We look for an ionisation energy of 6.079 eV, within 0.100 eV, among 10 films that contain bromine. The ionisation energy is calculated with PBEsol in VASP 6.6.1, one candidate at a time.

Earlier calculations give the band gap of each candidate. Here they are.

```json
[
  {"candidate": "Cs2NaBr3(11-20)", "crystal structure": "P-3m1", "film": "9.5 Å", "band gap (eV)": 3.9},
  {"candidate": "LiCrPBr(11-20)", "crystal structure": "P3m1", "film": "7.0 Å", "band gap (eV)": 0.2},
  {"candidate": "TlSbPBr(11-20)", "crystal structure": "R3m", "film": "7.9 Å", "band gap (eV)": 1.1},
  {"candidate": "KSn2AsBr2(11-20)", "crystal structure": "P-6m2", "film": "6.3 Å", "band gap (eV)": 0.2},
  {"candidate": "Li2BrF(11-20)", "crystal structure": "–", "film": "8 Å, F at the surface", "band gap (eV)": 4.9},
  {"candidate": "CaBrCl(110)", "crystal structure": "P2/m", "film": "7.1 Å", "band gap (eV)": 4.6},
  {"candidate": "NaBr(110)", "crystal structure": "rock salt", "film": "12.5 Å", "band gap (eV)": 3.6},
  {"candidate": "Mg3H2Br2Cl2(100)", "crystal structure": "–", "film": "7 Å, Br at the surface", "band gap (eV)": 4.2},
  {"candidate": "PbBr2(100)", "crystal structure": "rutile", "film": "7.0 Å", "band gap (eV)": 2.9},
  {"candidate": "MgSn2Br6(10-10)", "crystal structure": "P-31m", "film": "6.2 Å", "band gap (eV)": 2.3}
]
```

Earlier results give us a rule of thumb for films that contain bromine. When the band gap is larger, the ionisation energy is mostly higher too. This guides which candidate we try.

1. First up is TlSbPBr(11-20), with an ionisation energy of 4.241 eV.
2. This is too low, so we go to a crystal with a larger band gap. That is Mg3H2Br2Cl2(100), with 4.2 eV. Its result is 7.223 eV.
3. A straight line through the last two results puts the target at a band gap of about 3.0 eV. Of the crystals left, PbBr2(100) comes nearest, at 2.9 eV. It gives 6.549 eV.
4. A linear estimate through the last two points gives a band gap of about 2.0 eV. Among the remaining crystals, MgSn2Br6(10-10) is nearest (2.3 eV). We get 6.043 eV.

That is close enough to 6.079 eV. This crystal is the one we wanted.